Question: at which strain along [001] under uniaxial stress does the volume per atom of Mg7Ta (Fm-3m) reach 21.08 Å³, within 0.01 Å³? Calculations with MACE-MPA-0 in MACE 0.3.16 are used to find out. Calculations are limited to 0, +1, +2 and +3 %.

At 0 % the result is 21.04 Å³. Stretching a crystal usually gives it more volume. With the value too low, that points to +2 % as the next setting. Result: 21.13 Å³. The last two runs, joined by a straight line, put the target near +0.9 %. Next is +1 %, the nearest available, with 21.08 Å³. Target reached, and the search ends after three runs.